Out of 13 crystals of two elements, we want one whose minimum direct gap comes to 6.32 eV, with a tolerance of 0.30 eV. The minimum direct gap is computed with PBE0 in VASP 6.6.1, one candidate after another. Before running these calculations, we relaxed all structures with PBE.

We already know the mean atomic mass of all candidates. Here it is:

```
candidate    structure  mean atomic mass (u)
MgF2              Pa-3                 20.77
GaSb       zinc blende                 95.74
CeO2          fluorite                 57.37
ScF3         ReO3 type                 25.49
HfO2          I4_1/amd                 70.16
ZrO2          P4_2/nmc                 41.07
BeS           wurtzite                 20.54
WO3             P6/mmm                 57.96
CdF2          fluorite                 50.14
Si3N4           P6_3/m                 20.04
SiGe              Amm2                 50.36
SiGe              Ama2                 50.36
Rb2O              R-3m                 62.31
```

Within crystals of two elements, earlier results link the two properties. Crystals with a higher mean atomic mass mostly have a smaller minimum direct gap, and we pick the next candidate with this in mind. Our first candidate, BeS, gives a minimum direct gap of 6.93 eV. The value is above the target, so we go to a higher mean atomic mass. ScF3, with 25.49 u, gives 9.91 eV. The result for ScF3 breaks the rule of thumb, a reminder that the mean atomic mass is not the only factor. The search continues. We are above the target. The next crystal, SiGe (Amm2), has a higher mean atomic mass (50.36 u) and gives 1.80 eV. From a straight line through the last two results, the target should sit at a mean atomic mass of about 36.50 u. ZrO2, with 41.07 u, is the nearest remaining candidate and gives 6.52 eV. This crystal meets the target of 6.32 eV within the tolerance, so we stop after four runs.